At which thickness of a hydrogen-capped film with (110) faces does the minimum direct gap of SiC (zinc blende) reach 2.88 eV, within 0.04 eV? Calculations with r2SCAN in VASP answer this. Keep in mind that the crystal can be computed at 4.6, 6.2, 7.7 and 9.2 Å only.

The search begins with a run at 9.2 Å, which gives 2.41 eV. Next comes 7.7 Å, which gives 2.59 eV. It is chosen because the first run, made at the extreme setting, gave a value that was too low, so only settings on the opposite side are left to try. The last step went the right way but not far enough, so the next run is at 6.2 Å, further on. It gives 2.87 eV. The search is therefore complete after three runs, with the result within the tolerance.